Among 13 crystals that contain indium, we want the one whose band gap lies within 0.03 eV of 0.72 eV. We calculate the band gap for one candidate at a time with r2SCAN+D4, using VASP. Structural relaxation was done separately, with r2SCAN+D3(BJ), ahead of the calculations reported here. The candidates and their known mean atomic mass are listed below.

| candidate | mean atomic mass (u) |
|---|---|
| InSbTe3 (P2/m) | 123.88 |
| In4Se3S (P1) | 91.03 |
| Ga5In3Se6S2 (P3m1) | 76.94 |
| Ga3InTe2SeS (Cm) | 86.28 |
| AlIn7Se8 (Cm) | 91.41 |
| AlIn7Te8 (Cm) | 115.72 |
| GaIn3Te2SeS (Cm) | 97.55 |
| AlInSe2 (Cm) | 74.94 |
| AlIn7S8 (Cm) | 67.95 |
| GaInSe2 (P3m1) | 85.62 |
| In4Se3S (P3m1) | 91.03 |
| Ga4In4Se7S (P3m1) | 82.69 |
| InSbS (C2/m) | 89.55 |

For crystals that contain indium, previous results indicate that the band gap mostly falls as the mean atomic mass rises: a higher mean atomic mass tends to mean a smaller band gap. The choice of candidate follows this trend. First up is Ga5In3Se6S2, with a calculated band gap of 1.22 eV. That is above the target, so the next candidate should have a higher mean atomic mass: GaIn3Te2SeS, whose mean atomic mass is 97.55 u. It gives 0.79 eV. Since the value is too high, the next choice is AlIn7Te8, whose mean atomic mass of 115.72 u is higher. It yields 0.71 eV. That result is within the tolerance, so this crystal is the one sought.